Target formation energy: a search among crystals of space group Amm2 that contain silicon

Search over 9 crystals of space group Amm2 that contain silicon. Target formation energy: -0.796 eV/atom within 0.020 eV/atom. Each candidate is a separate PBE calculation in the unnamed code. Table of volumes per atom, one per candidate, from earlier calculations:

| candidate | volume per atom (Å³) |
|---|---|
| PtRu3Si2Ge2 | 14.351 |
| Au4SiPbP4 | 20.789 |
| Ti3Co2NiSi3 | 13.050 |
| CaZrSi2 | 20.084 |
| Pd3PtSi2Ge2 | 15.409 |
| TaWSi2Ge2 | 15.050 |
| TiNbSi4 | 14.695 |
| Si5Sn | 22.627 |
| ZrMoSi2Ge2 | 15.946 |

Guide for this search: among crystals of space group Amm2 that contain silicon, those with a larger volume per atom mostly have a higher formation energy. This comes from earlier results.

The first candidate is Si5Sn. Its formation energy comes out as 0.100 eV/atom. The result is above the target. Ti3Co2NiSi3 has a smaller volume per atom (13.050 Å³) and is tried next. It gives -0.794 eV/atom. This is the crystal the search was for. The search ends.